# Which strain along [010] under uniaxial stress brings In7Au4Sb (Amm2) to the wanted transverse strain

Here is how I looked for the strain along [010] under uniaxial stress that brings the transverse strain of In7Au4Sb (Amm2) to 1.22 %, within 0.10 %. All runs used PET-OMAD-S in UPET 0.3.1. Only -3, -1.5, +1.5 and +3 % are available as settings for these runs.

First I tried +1.5 % and got -0.61 %. With the current value too low, and given that a crystal that is stretched in one direction usually shrinks across it, the sensible next step was -1.5 %. It produced 0.65 %. A straight line through the last two runs reaches the target at about -2.9 %. The nearest setting available is -3 %, which gave 1.28 %. That was close enough, so the search ended after three runs.